Using DFTB+ 25.1 with non-SCC DFTB, we search for the biaxial strain in the (0001) plane at which the mean nearest-neighbour distance of Si3N4 (P6_3/m) comes to 1.746 Å within 0.001 Å. We can run calculations at -2.4, -1.2, 0, +1.2 and +2.4 %, and at no other settings.

Our first run is at 0 % and gives 1.734 Å. It is well established that stretching a crystal usually moves its atoms apart. With the current value too low, the sensible next choice is +2.4 %, and it yields 1.746 Å. The result falls within the tolerance, which completes the search in two runs.